Which of 12 crystals that contain gallium has a band gap of 2.669 eV, within 0.200 eV? The band gap is calculated for one candidate at a time. The calculations use MS2 in GPAW 26.7.0. Before these calculations, the structures were relaxed. The method for that step was PBEsol.

The table lists the mean atomic mass of each candidate. These values are already known.

```
candidate   structure  mean atomic mass (u)
NaLiGa2Te4      I-42m                 84.97
LuGaO3       P6_3/mmc                 58.54
Lu2AlGaO6          R3                 54.26
ScAlGaN3         P3m1                 30.61
AlGa2N3            Cc                 34.74
AlGaB2O6          R-3                 21.43
Ga2O3            R-3c                 37.49
GaBSbAs          P3m1                 69.30
Ga3InAs2N2         Pm                 62.73
AlGa2InAs4         Pm                 72.62
GaPt2W        Heusler                160.93
GaAlP2           P3m1                 39.66
```

Earlier results cover crystals that contain gallium. In them, the band gap is mostly smaller where the mean atomic mass is higher. This helps decide which candidate to try. GaPt2W is calculated first. The result is 0.000 eV. This lies below the target. A lower mean atomic mass should help. NaLiGa2Te4 is taken next, with a mean atomic mass of 84.97 u. The result is 0.869 eV. Too low. The next candidate needs a lower mean atomic mass. That is Lu2AlGaO6, at 54.26 u. Its result is 4.383 eV. The last two results define a straight line. That line meets the target at a mean atomic mass near 69.24 u. So GaBSbAs is next, at 69.30 u. It yields 0.000 eV. A linear estimate points to a mean atomic mass of roughly 60.14 u. Of the remaining crystals, LuGaO3 is closest, with 58.54 u. The calculation gives 2.551 eV. This is the crystal we were looking for.